# Solving for the biaxial strain in the (001) plane at which SiGe9 (I-4m2) reaches a target volume per atom

The biaxial strain in the (001) plane is varied for SiGe9 (I-4m2). The aim is a volume per atom of 21.8 Å³, with a tolerance of 0.1 Å³. VASP 6.6.1 computes each run with PBEsol. The available settings are -2.4, -1.2, 0, +1.2 and +2.4 %. No others can be used.

A run at 0 % comes first. It returns 22.5 Å³.

The value so far is too high. We know that stretching a crystal usually gives it more volume. The next setting is therefore -2.4 %. It gives 21.8 Å³. That lies within the tolerance. The search took two runs.